This entry follows a search through 9 crystals of space group I-42m for a longitudinal speed of sound of 4.84 km/s, within 0.10 km/s. Each candidate is calculated in turn with r2SCAN, using VASP.

Earlier calculations have already provided the mean nearest-neighbour distance for all candidates. They are:

\begin{tabular}{lr}
\hline
candidate & mean nearest-neighbour distance (Å) \\
\hline
Ga4AsP3 & 2.3700 \\
Zr3HfO8 & 2.0640 \\
In2HgTe4 & 2.8293 \\
AlCd2AgSe4 & 2.4952 \\
Si7C & 2.0960 \\
AlCd2AgTe4 & 2.7067 \\
Ca2InAgSe4 & 2.6760 \\
AlCd2AgS4 & 2.3689 \\
In4GeSb2Te & 2.7180 \\
\hline
\end{tabular}

The choice is guided by earlier results for crystals of space group I-42m, where the longitudinal speed of sound is mostly lower when the mean nearest-neighbour distance is larger. We start with In4GeSb2Te, which gives 3.61 km/s. That is too low, so next comes a crystal with a smaller mean nearest-neighbour distance: AlCd2AgSe4, at 2.4952 Å. It gives 3.84 km/s. The result is below the target, so the next candidate should have a smaller mean nearest-neighbour distance. AlCd2AgS4, with 2.3689 Å, comes out at 4.55 km/s. Too low. We move to a smaller mean nearest-neighbour distance and try Si7C (2.0960 Å), which gives 9.55 km/s. No match this time. For the target (4.84 km/s), the results and the selection rule point to a mean nearest-neighbour distance somewhere between 2.0960 Å and 2.3689 Å, and none of the candidates left to try lies there. Closest so far: AlCd2AgS4, with 4.55 km/s.